Finding the biaxial strain in the (001) plane that gives Ti3V3C2N4 (C2/m) a chosen strain normal to the plane

This section looks for the biaxial strain in the (001) plane at which Ti3V3C2N4 (C2/m) has a strain normal to the plane of 0.64 %. A deviation of 0.10 % is allowed. The calculations use PBE in VASP. Runs are possible only at the following settings: -2.4, -1.2, +1.2 and +2.4 %.

The search begins at -2.4 %. Here the result is 1.39 %. So far the result is too high. Since a crystal that is stretched in a plane usually gets thinner across it, the next setting should be +1.2 %. The run with +1.2 % gives -0.61 %. Following a straight line through the last two points, the target lies near -1.1 %. The next run is therefore at -1.2 %. It gives 0.67 %. The result matches 0.64 % within the tolerance. So the search stops after three runs.